**Searching crystals of space group R-3m for a given elastic constant C13**

Among 12 crystals of space group R-3m, we look for one with an elastic constant C13 within 2.0 GPa of 68.0 GPa. Calculations with optB88-vdW in CP2K 2026.2 are run for one candidate at a time. For each candidate the mean nearest-neighbour distance is already known from earlier calculations:

\begin{tabular}{lr}
\hline
candidate & mean nearest-neighbour distance (Å) \\
\hline
GaAgO2 & 2.052 \\
AgBiO2 & 2.178 \\
SiGe & 2.395 \\
LaTlSe2 & 3.124 \\
GeSnN2 & 2.344 \\
InAgO2 & 2.140 \\
LiAlS2 & 2.481 \\
HgPbTe2 & 3.179 \\
SiC & 1.773 \\
CsBiS2 & 3.048 \\
KLaTe2 & 3.329 \\
ScAgO2 & 2.112 \\
\hline
\end{tabular}

Earlier results for crystals of space group R-3m show that those with a larger mean nearest-neighbour distance mostly have a lower elastic constant C13. This guides the choice.

First, AgBiO2 is calculated. The result is 72.1 GPa.

The value exceeds the target, which points to a crystal with a larger mean nearest-neighbour distance. GeSnN2 has 2.344 Å, and its calculation gives 68.3 GPa.

Since this result lies within the tolerance, this crystal is the one sought.